# Finding the strain along [001] under uniaxial stress at which GaCo (CsCl type) reaches a target Fermi velocity

To answer at which strain along [001] under uniaxial stress the Fermi velocity of GaCo (CsCl type) reaches 3.2 ×10⁵ m/s within 0.1 ×10⁵ m/s, runs with LDA in SIESTA are carried out. Within this work, runs are possible at 0, +1.2, +2.4 and +3.6 % and at no other settings.

With 0 % as the first setting, the result is 2.7 ×10⁵ m/s. Because the opening run already used the outermost setting and came out too low, the search could move in one direction only. The next run used +2.4 %, with the result 3.0 ×10⁵ m/s. Drawing a straight line through the last two results puts the target at about +4.0 %, so the next run is at +3.6 %, the nearest setting available. It gives 3.2 ×10⁵ m/s. With this value inside the tolerance, the search is complete after three runs.